To find a mean nearest-neighbour distance of 2.582 Å within 0.030 Å among 14 crystals that contain titanium, we calculated the candidates one at a time with PET-MAD-S 1.6 in UPET. For each candidate, the mean atomic mass is already available:

| candidate | structure | mean atomic mass (u) |
|---|---|---|
| ZrTiO4 | P-4m2 | 34 |
| ZrHfTi2Ge4 | Pmm2 | 82 |
| Ti3Nb3Al2C4 | P3m1 | 44 |
| Ti3TaZn2Si2 | Cmme | 64 |
| HfTi3Si4 | Pm | 54 |
| MgTiB4 | Immm | 19 |
| Ti3Ga4Mo3 | Amm2 | 71 |
| Ti3Zn2W | P4/mmm | 76 |
| Hf3Ti | Imm2 | 146 |
| HfTiVN3 | P-3m1 | 53 |
| Ti3VC2N2 | Cm | 31 |
| Ti3Ir | Pm-3n | 84 |
| TiVGe2 | Immm | 61 |
| TiCoSb | half-Heusler | 76 |

The choice is guided by earlier results for crystals that contain titanium, where the mean nearest-neighbour distance is mostly larger when the mean atomic mass is higher. First up is HfTiVN3. Its mean nearest-neighbour distance comes out at 2.129 Å. That is too low, so next comes a crystal with a higher mean atomic mass: Ti3Ir, at 84 u. It gives 2.575 Å. That fits, so the search stops with this crystal.